Finding the strain along [001] under uniaxial stress that gives TaNbO5 (Pmn2_1) a wanted volume per atom

At which strain along [001] under uniaxial stress does the volume per atom of TaNbO5 (Pmn2_1) reach 13.715 Å³, within 0.010 Å³? We answer this with PBEsol calculations in GPAW. Only the settings -3, -1.5, 0, +1.5 and +3 % are available for runs.

Start with 0 %: the result is 13.828 Å³.

The current value is too high. Since stretching a crystal usually gives it more volume, we choose -1.5 %, and the result is 13.759 Å³.

Draw a straight line through the last two results: it hits the target near -2.5 %. The nearest setting we can use is -3 %, and it gives 13.688 Å³.

No setting hits the target. The neighbours -3 % and -1.5 % give results on either side of 13.715 Å³, but neither is within the tolerance. The closer one is -3 %, with 13.688 Å³. A straight line between the two reaches 13.715 Å³ at about -2.4 %.